## Searching among crystals that contain niobium for a target mean nearest-neighbour distance

Which of the 11 crystals that contain niobium reaches a mean nearest-neighbour distance of 1.86 Å, within 0.03 Å? The candidates are calculated in turn with PBEsol, using VASP 6.6.1. The mean atomic mass is already known for each candidate and is listed below.

| candidate | structure | mean atomic mass (u) |
|---|---|---|
| ZrNbPb2O6 | R3m | 69 |
| Cs2TaNbO6 | Pmm2 | 64 |
| NbV3O8 | Cmmm | 31 |
| NbC | WC type | 52 |
| Hf2Nb2VN5 | I4/mmm | 66 |
| Ti3NbO8 | Pmm2 | 30 |
| TaNbW2Si5 | Cm | 87 |
| Ta3Nb3As4C2 | P-3m1 | 95 |
| NbAg3Te2S2 | Cmm2 | 92 |
| NbCo2Mo | Cmmm | 77 |
| EuNb2O6 | P4/mmm | 48 |

The choice is guided by earlier results for crystals that contain niobium, which show that those with a higher mean atomic mass mostly have a larger mean nearest-neighbour distance. The first candidate is ZrNbPb2O6, and its mean nearest-neighbour distance comes out as 2.13 Å. The value is above the target, which points to a lower mean atomic mass. Accordingly, EuNb2O6 (mean atomic mass 48 u) is calculated and gives 2.04 Å. Since the value lies above the target, NbV3O8 follows, with its lower mean atomic mass of 31 u. It yields 1.93 Å. The result exceeds the target. The next candidate therefore has a lower mean atomic mass: Ti3NbO8 (30 u), which gives 1.87 Å. Since this is within the tolerance, this crystal is the one that was looked for.